Which of 11 films with (100) faces has an electron affinity of 4.21 eV, within 0.07 eV? The electron affinity is calculated for one candidate at a time with PBE in GPAW 26.7.0.

From earlier calculations, the band gap of every candidate is already known:

| candidate | crystal structure | film | band gap (eV) |
|---|---|---|---|
| Ba4In2Te2S5(100) | P4/mbm | 8.5 Å | 2.0 |
| MgCd4Te5(100) | Imm2 | 9.3 Å | 1.6 |
| BaZnPF(100) | P4/nmm | 8.3 Å | 1.2 |
| Al3As2N(100) | I-4m2 | 7.5 Å | 0.5 |
| GaIn2Sb2As(100) | Imm2 | 8.9 Å | 0.8 |
| B3AsN2(100) | Imm2 | 7.1 Å | 1.4 |
| Sr2TiSnO6(100) | I4/m | 5.6 Å | 2.9 |
| InBiO3(100) | Pnma | 9.1 Å | 1.8 |
| Ag2IBr(100) | P4/nmm | 4.3 Å | 2.0 |
| CsNa2BO3(100) | Pmmn | 11.7 Å | 2.2 |
| InCuSe2(100) | Pmn2_1 | 4.1 Å | 0.5 |

Earlier results for films with (100) faces show that those with a larger band gap mostly have a smaller electron affinity. This rule guides the choice of the next candidate. The first candidate is Ag2IBr(100). Its electron affinity comes out as 3.70 eV. The value is short of the target, so a crystal with a smaller band gap comes next. For MgCd4Te5(100), with 1.6 eV, the result is 3.87 eV. Linear estimate: a band gap of about 0.8 eV. Nearest candidate left: GaIn2Sb2As(100), with 0.8 eV. Result: 3.87 eV. To raise the result, we choose a smaller band gap. The candidate Al3As2N(100) (0.5 eV) gives 4.21 eV. The value is within the tolerance. This crystal is therefore the one sought, and the search ends after four runs.